**Screening point defects in crystals that contain silicon for a given substitution energy**

Among 16 point defects in crystals that contain silicon, which one has a substitution energy of 7.08 eV, within 0.20 eV? PBE calculations in VASP are run for one candidate at a time.

The change in volume per atom of each candidate is known from earlier calculations. The table lists them.

| candidate | crystal structure | defect | change in volume (%) |
|---|---|---|---|
| Si3GeSnC3 | P3m1 | B-doped, cell of 32 atoms | 0.84 |
| Nb4FeSi | P4/mcc | Ga-doped, cell of 24 atoms | 0.69 |
| CoSi | P2_13 | Fe-doped, cell of 32 atoms | 0.15 |
| Si3GeO8 | Cmmm | Bi-doped, cell of 24 atoms | 23.33 |
| Si3SnO8 | Immm | Ga-doped, cell of 48 atoms | 1.98 |
| RuSi | P2_13 | Sb-doped, cell of 32 atoms | 2.36 |
| Si3GeC4 | P3m1 | N-doped, cell of 32 atoms | -0.40 |
| TaSiC2 | R3m | N-doped, cell of 28 atoms | -0.79 |
| CaAlSi | P-6m2 | Sn-doped, cell of 24 atoms | 2.41 |
| SiGe | I-4m2 | As-doped, −0.8% biaxial strain in the (001) plane, cell of 30 atoms | 0.48 |
| ZrTiSi4 | F222 | Sc-doped, cell of 36 atoms | -0.17 |
| TiSi | Pnma | Bi-doped, cell of 32 atoms | 3.14 |
| TiTaSi2C4 | P3m1 | V-doped, cell of 32 atoms | -0.95 |
| HfSi2 | Fddd | Ta-doped, cell of 36 atoms | -0.91 |
| VCo2Si6 | P-3m1 | Sn-doped, cell of 36 atoms | 1.92 |
| Si7Ge | P-4m2 | P-doped, −3% biaxial strain in the (001) plane, cell of 32 atoms | -0.39 |

Among point defects in crystals that contain silicon, those with a larger change in volume per atom mostly have a higher substitution energy. The search uses this.

1. The first candidate is Sn-doped VCo2Si6. Its substitution energy is 1.08 eV.
2. The result is below the target. Bi-doped Si3GeO8 has a larger change in volume per atom (23.33 %) and is tried next. It gives 7.19 eV.

That matches 7.08 eV. Search done after two runs.